For Co8PdRu (P2/m), we look for the biaxial strain in the (010) plane that brings the density to 10.438 g/cm³, to within 0.020 g/cm³, using PBEsol calculations in the unnamed code. Runs can be done only at -3, -2, -1 and 0 %, and at no other settings.

First up is 0 %, giving 10.044 g/cm³. The value so far is too low. Since stretching a crystal usually lowers its density, the next run uses -1 %, which gives 10.175 g/cm³.

The last two runs, joined by a straight line, suggest about -3.0 %. At -3 %, the nearest setting on offer, the result is 10.431 g/cm³. That is within tolerance of the target, so the search stops here after three runs.